Among 12 crystals that contain yttrium, a crystal is sought whose formation energy equals -3.17 eV/atom to within 0.10 eV/atom. Candidates are calculated one after the other with PBE in VASP. The following table lists the mean nearest-neighbour distance of the candidates, taken from earlier calculations.

| candidate | structure | mean nearest-neighbour distance (Å) |
|---|---|---|
| Y2Sc2Al3N7 | R-3m | 2.20 |
| YInN2 | I4_1/amd | 2.33 |
| LaLu2YO6 | R32 | 2.20 |
| YBi | rock salt | 3.16 |
| LaYZnO4 | I4mm | 2.09 |
| Y3NbO7 | Cmmm | 2.10 |
| LiY3Zn2Pd2 | R-3m | 2.78 |
| YAgTeO | P3m1 | 2.41 |
| Y2Sc2AlN5 | R3m | 2.28 |
| YAl3O6 | R3 | 1.92 |
| YGa3N4 | P-6m2 | 2.09 |
| YAlO3 | C2/m | 1.98 |

Within crystals that contain yttrium, earlier results show a higher formation energy mostly accompanying a larger mean nearest-neighbour distance, which guides the selection.

The first candidate is YInN2, whose formation energy comes out as -0.71 eV/atom.

This is too high, so a crystal with a smaller mean nearest-neighbour distance is taken next: YAl3O6, whose mean nearest-neighbour distance is 1.92 Å. It gives -3.08 eV/atom.

This identifies the crystal sought, after two runs.